The electron affinity across films that contain gallium: finding a match to a target

Which of 11 films that contain gallium has an electron affinity of 2.20 eV, to within 0.04 eV? We calculate the electron affinity with PBE+D4 in CP2K, one candidate at a time. Note for reference: the atomic positions and cells were relaxed with PBE before these calculations were run.

From earlier calculations, the candidates have these values of band gap:

| candidate | crystal structure | film | band gap (eV) |
|---|---|---|---|
| Ga2InAsP2(100) | Imm2 | 8.1 Å | 1.27 |
| Al4GaP5(11-20) | R3m | 7.8 Å | 1.44 |
| CsRbGa2S4(100) | C2 | 14.1 Å | 2.60 |
| AlGa4P5(100) | Imm2 | 3.9 Å | 2.05 |
| AlGa3SbAs3(11-20) | P3m1 | 8.3 Å | 1.16 |
| AlGa2As3(11-20) | P3m1 | 8.1 Å | 1.14 |
| Ga2SbP(11-20) | R3m | 8.3 Å | 0.92 |
| GaCuAsCl(010) | Cc | 3.9 Å | 2.18 |
| AlGaO3(001) | C2/m | 16.8 Å | 1.40 |
| Ga5As2P3(100) | I-4m2 | 4.0 Å | 1.75 |
| AlGaPN(11-20) | R3m | 7.0 Å | 0.68 |

Among films that contain gallium, a larger band gap has mostly gone together with a smaller electron affinity in earlier results, and we use this to choose.

The search begins with Ga2InAsP2(100), which gives 3.92 eV. That is too high, so next we take a crystal with a larger band gap: CsRbGa2S4(100), whose band gap is 2.60 eV. It gives 2.19 eV. Since the result lies within the tolerance, this is the crystal sought and no further candidates need checking.